**Which of the crystals of two elements meets the mean nearest-neighbour distance requirement**

This memo describes a search among 10 crystals of two elements for a crystal whose mean nearest-neighbour distance is 2.154 Å, within 0.030 Å. Each candidate is calculated in turn with SCAN in VASP 6.6.1. The table below lists the mean atomic mass of each candidate, which is already known.

\begin{tabular}{lrr}
\hline
candidate & structure & mean atomic mass (u) \\
\hline
In2O3 & Pbcn & 56 \\
WMo & Cmmm & 140 \\
GdIr3 & R-3m & 183 \\
LiF & rock salt & 13 \\
CaF2 & fluorite & 26 \\
TaPt & P4/nmm & 188 \\
CaSi2 & I4/mmm & 32 \\
BN & wurtzite & 12 \\
TaAs & P-62m & 128 \\
Mg2Pb & antifluorite & 85 \\
\hline
\end{tabular}

Since earlier results for crystals of two elements mostly pair a higher mean atomic mass with a larger mean nearest-neighbour distance, the mean atomic mass of each candidate serves as a guide to its mean nearest-neighbour distance.

We start with WMo, which gives 2.728 Å. Since the value is too high, the next choice is In2O3, with a lower mean atomic mass of 56 u. The result is 2.143 Å. This is the crystal the search was looking for.